## Screening of crystals that contain iron for a chosen mean nearest-neighbour distance

The task was to identify, among 10 crystals that contain iron, a crystal with a mean nearest-neighbour distance of 1.9147 Å ± 0.0200 Å. I calculated candidates one by one using PBEsol in VASP 6.6.1. Below, each candidate is shown with its mean atomic mass, known in advance.

| candidate | structure | mean atomic mass (u) |
|---|---|---|
| FeMoSi2 | P2_1 | 51.99 |
| Mn2FeNi12Pd | Pmmm | 61.03 |
| Fe2Ni5Pd4Pt | Pm | 85.49 |
| FeCo8Se6S2 | I4/mmm | 62.66 |
| FeSe2 | Pa-3 | 71.26 |
| Li4Fe4As3P | Amm2 | 42.24 |
| GaIn2FeS6 | P-6m2 | 54.76 |
| CrFe2O4 | Imma | 32.53 |
| K2FeAgF6 | Fm-3m | 35.59 |
| InFe4AgO8 | F-43m | 41.00 |

I guide the choice by a trend seen in earlier results for crystals that contain iron: those with a higher mean atomic mass mostly have a larger mean nearest-neighbour distance.

1. I started with InFe4AgO8 and obtained 2.0286 Å.
2. To bring the value down, I picked CrFe2O4, with a lower mean atomic mass (32.53 u), and got 1.9196 Å.

With this result inside the tolerance, I have found the crystal, after two runs.